### Tuning the volume per atom of Li2MgMn3O8 (R-3m) by strain along [0001] under uniaxial stress

At what strain along [0001] under uniaxial stress is the volume per atom of Li2MgMn3O8 (R-3m) equal to 9.811 Å³, within 0.020 Å³? PBEsol calculations in VASP give the answer. The search is limited to -2.4, -1.2, 0, +1.2 and +2.4 %, as runs at other settings are not possible.

The search starts at 0 %, with a result of 9.735 Å³.
The value so far is too low. Since stretching a crystal usually gives it more volume, the next setting is +1.2 %. It gives 9.815 Å³.
That result is close enough to 9.811 Å³. The search stops after two runs.
An interpolation between the runs gives about +1.14 % for exactly 9.811 Å³.